To find the pressure at which Na3InSe2 (Pmmm) has a lattice parameter a of 4.03 Å (within 0.01 Å), I ran a series of r2SCAN calculations with VASP. Keep in mind that the available settings are limited to 0, 0.5, 1 and 2 GPa.

The search begins at 0 GPa, which gives 4.12 Å. At this point the result is too high. We know that pressure usually shortens the lattice parameters, so the search moves to 0.5 GPa, and that run gives 4.07 Å. A straight line through the last two runs reaches the target at about 0.90 GPa. The nearest available setting is 1 GPa, which gives 4.03 Å. That is within the tolerance of the target, so the search stops here.

The table below lists every run from the steps above, in the order they were carried out.

| pressure (GPa) | a (Å) |
|---|---|
| 0 | 4.12 |
| 0.5 | 4.07 |
| 1 | 4.03 |